For NbNO (I4_1md), the pressure is sought at which the band gap equals 2.639 eV to within 0.006 eV. The band gap is calculated with GLLB-SC using GPAW. All calculations start from geometries relaxed with PBE. The accessible settings are limited to 0, 4, 8 and 16 GPa, and the answer is therefore confined to these values.

At 0 GPa, the result was 2.661 eV. Because the first run was made at the extreme setting and its result was too high, the search can proceed in one direction only. The run at 4 GPa followed and gave 2.635 eV. The target is thus met within the tolerance, and the search concludes. For a result of exactly 2.639 eV, interpolation between the runs indicates about 3.38 GPa.